Goal: a maximum zone-centre phonon frequency without LO shift of 413 cm⁻¹, to within 9 cm⁻¹. The candidates are 9 crystals of the NiAs type. PET-OMAD-S calculations in UPET are run for one at a time.

We already have the mean atomic mass for all candidates:

\begin{tabular}{lr}
\hline
candidate & mean atomic mass (u) \\
\hline
AgSn & 113 \\
NiS & 45 \\
VP & 41 \\
CuSn & 91 \\
AuSn & 158 \\
NbP & 62 \\
CoAs & 67 \\
MoP & 63 \\
NbAs & 84 \\
\hline
\end{tabular}

Earlier results for crystals of the NiAs type show a trend. Those with a higher mean atomic mass mostly have a lower maximum zone-centre phonon frequency without LO shift. This guides the choice. Candidate one is CuSn. Its calculated maximum zone-centre phonon frequency without LO shift is 232 cm⁻¹. The value is below the target. Next is VP, with a lower mean atomic mass of 41 u. It gives 413 cm⁻¹. That is close enough to 413 cm⁻¹. The search ends after two runs.